Target: a lattice parameter a of 3.166 Å (tolerance 0.002 Å) for TiH2 (I4/mmm), adjusted through the pressure. Method: PBE, VASP 6.6.1. Within this data set, the setting takes the values 0, 2.5, 5 and 7.5 GPa only.

A first run was made at 0 GPa. It gives 3.207 Å. Because pressure usually shortens the lattice parameters and the present value is too high, setting 2.5 GPa was taken next. It gave 3.193 Å. The last two results, connected by a straight line, meet the target at about 7.3 GPa. At 7.5 GPa, the closest available setting, the result is 3.167 Å. This meets the target within the tolerance, so the search terminates.